### Which of the crystals that contain magnesium has the wanted minimum direct gap

Among 13 crystals that contain magnesium, we look for a minimum direct gap of 5.505 eV within 0.200 eV. Candidates are run one after another, with PBE+D3 in CP2K 2026.2.

Here is the mean nearest-neighbour distance of each candidate, taken from earlier calculations.

\begin{tabular}{lrr}
\hline
candidate & structure & mean nearest-neighbour distance (Å) \\
\hline
MgHg2Te3 & I-4m2 & 2.82 \\
MgZn3Se4 & Cm & 2.47 \\
MgZnCl4 & C2/m & 2.49 \\
MgTe & P6\_422 & 2.83 \\
MgZn3O4 & Cm & 1.99 \\
MgSiP2 & I-42d & 2.32 \\
MgGeO3 & Pnma & 1.95 \\
MgZnO2 & R-3m & 2.13 \\
MgZn3HgTe5 & R3m & 2.69 \\
CaMgC2O6 & R-3 & 1.49 \\
MgAl2N2 & R-3m & 2.01 \\
Mg3Bi2S2Cl8 & C2/m & 2.62 \\
MgSnO2 & P4/nmm & 2.08 \\
\hline
\end{tabular}

For crystals that contain magnesium, those with a larger mean nearest-neighbour distance mostly have a smaller minimum direct gap. We use this to choose the next candidate.

1. We calculate MgTe first and get 1.386 eV.
2. The value is below the target. We move to a smaller mean nearest-neighbour distance and try CaMgC2O6 (1.49 Å), which gives 5.491 eV.

That is the crystal we were after. The search ends.